### Finding a given density among crystals that contain nickel

Which of 11 crystals that contain nickel has a density of 8.718 g/cm³, within 0.100 g/cm³? I calculated the density for one candidate at a time, using r2SCAN in the unnamed plane-wave code. The candidates and their known mean atomic masses are as follows.

```
candidate    structure  mean atomic mass (u)
ZrNiF6           Fm-3m                 32.99
In2Ni4CuAg          Pm                 79.48
Ni4PtRuSi6       I-42m                 58.29
MnNi4Pd2Pt        P4mm                 87.20
Mn6NiPtN2       P4/mmm                 61.14
CoNi2Mo2Si4       P3m1                 53.40
Ti2NiPdSi2      P2_1/m                 52.84
LaNi2B2C        I4/mmm                 48.32
Ga4Ni           I4/mmm                 67.52
Al2Ni3Cu         P-6m2                 48.93
CoNi2RuGe4          Pm                 70.99
```

For crystals that contain nickel, earlier results show a higher density mostly in those with a higher mean atomic mass. The search follows this.

CoNi2Mo2Si4 comes first. The calculation gives 6.404 g/cm³. Too low. I moved to a higher mean atomic mass with CoNi2RuGe4 (70.99 u), which gives 8.667 g/cm³. This is the crystal in question. The search is finished after two runs.